Target net spin moment per atom among films that contain ruthenium

A crystal with a net spin moment per atom of 0.54 μB, within 0.07 μB, is sought among 9 films that contain ruthenium. One candidate at a time is calculated with PBEsol in GPAW.

The table below gives the density of states near the Fermi level of each candidate. All values come from earlier calculations.

| candidate | crystal structure | film | DOS within 0.2 eV of the Fermi level (states/eV per atom) |
|---|---|---|---|
| CoNi2Cu2Ru(100) | – | 12 Å, Ru at the surface | 0.997 |
| TiRuO4(100) | Cmmm | 6.5 Å | 0.689 |
| AlCoNiRu(110) | F-43m | 8.1 Å | 1.294 |
| CoRuSiGe(100) | P2_1 | 13.9 Å | 0.552 |
| Fe7Ru2(111) | – | 7 Å, Ru at the surface | 1.385 |
| FeRu(001) | Fd-3m | 5.5 Å | 1.642 |
| FeCoRu(001) | – | 12 Å, Ru at the surface | 1.440 |
| Fe5Co3Ru2(110) | – | 10 Å, Ru at the surface | 1.042 |
| CoRuSi2(100) | P2_1 | 13.7 Å | 0.521 |

For films that contain ruthenium, earlier results link the density of states near the Fermi level to the net spin moment per atom. Those with a higher density of states near the Fermi level mostly have a larger net spin moment per atom. The search makes use of this trend.

1. Candidate 1 is Fe5Co3Ru2(110). Its net spin moment per atom is 1.96 μB.
2. Too high a result calls for a lower density of states near the Fermi level. The candidate CoRuSi2(100), at 0.521 states/eV per atom, gives 0.07 μB.
3. Drawing a straight line through the last two results gives a density of states near the Fermi level near 0.651 states/eV per atom. TiRuO4(100), with a density of states near the Fermi level of 0.689 states/eV per atom, is the nearest candidate left and yields 0.00 μB.
4. The rule of thumb fails for TiRuO4(100), whose result moved away from the target. The density of states near the Fermi level does not account for everything. Since the value is too low, CoNi2Cu2Ru(100) is taken next for its higher density of states near the Fermi level of 0.997 states/eV per atom. The result is 0.55 μB.

This value is within the tolerance. The search ends with this crystal, after four runs.